# The volume per atom of AlInAsP (P3m1) as a function of biaxial strain in the (0001) plane, with a search for a target value

For AlInAsP (P3m1), I want the biaxial strain in the (0001) plane that puts the volume per atom at 24.116 Å³, within 0.040 Å³. The runs use PBEsol in VASP. My calculations cover -0.75, 0, +0.75 and +1.5 % and nothing else.

The run at +1.5 % comes first and gives 24.652 Å³. So far the result is too high, and stretching a crystal usually gives it more volume. I therefore tried +0.75 % next and got 24.379 Å³. The last two runs, joined by a straight line, point to about +0.03 %. I take 0 % as the nearest setting and obtain 24.110 Å³. With this, the search is done. The result is within the tolerance, and it took three runs.